My goal was to find, among 12 crystals that contain oxygen, one whose density comes to 6.69 g/cm³ within 0.10 g/cm³. I ran PBE calculations in VASP 6.6.1 for one candidate at a time.

The table below gives the mean atomic mass of each candidate, known before the search.

\begin{tabular}{lr}
\hline
candidate & mean atomic mass (u) \\
\hline
Al2CoO4 (spinel) & 25.27 \\
NiO (Cmc2\_1) & 37.35 \\
TeO2 (P4\_32\_12) & 53.20 \\
MgIn2GeO6 (P-6m2) & 42.26 \\
LaSc2FeO6 (R32) & 38.07 \\
In3Cu5O4 (Pm) & 60.52 \\
Zr4Mo2NO (P-3m1) & 73.35 \\
RbLaZrHfO6 (Cm) & 59.01 \\
TiSn3O8 (R-3) & 44.33 \\
LiAlSn2O6 (P4/mmm) & 36.73 \\
SrCePdO4 (I4mm) & 56.88 \\
Ca4SbPO (I4mm) & 47.01 \\
\hline
\end{tabular}

Earlier results for crystals that contain oxygen show that those with a higher mean atomic mass mostly have a higher density, so I used that to guide my choice.

The first candidate was NiO. Its density is 5.69 g/cm³. As the last result was too low, the search moved to a higher mean atomic mass and took Ca4SbPO (47.01 u), giving 3.22 g/cm³. This didn't follow the rule: Ca4SbPO took me further from the target. Evidently mean atomic mass doesn't decide everything, so I continued. As the last result was too low, the search moved to a higher mean atomic mass and took Zr4Mo2NO (73.35 u), giving 7.57 g/cm³. Too high. Next I took RbLaZrHfO6, whose mean atomic mass is lower (59.01 u), and got 6.77 g/cm³. So this one fits, and I did not need to look further.